This search targets a volume per atom of 24.157 Å³, within 0.080 Å³, for NaMgAs (P4/nmm). The variable is the biaxial strain in the (001) plane, and PBE calculations in GPAW 26.7.0 supply each value. Runs are available at -2.4, -1.2, 0, +1.2 and +2.4 % and at no other settings.

The first run, at 0 %, gives 23.394 Å³. The search now has a value that is too low. Because stretching a crystal usually gives it more volume, it turns to +2.4 %, and this run produces 24.160 Å³. This is within the tolerance of the target value, so the search ends. An interpolation between the runs locates exactly 24.157 Å³ near +2.39 %.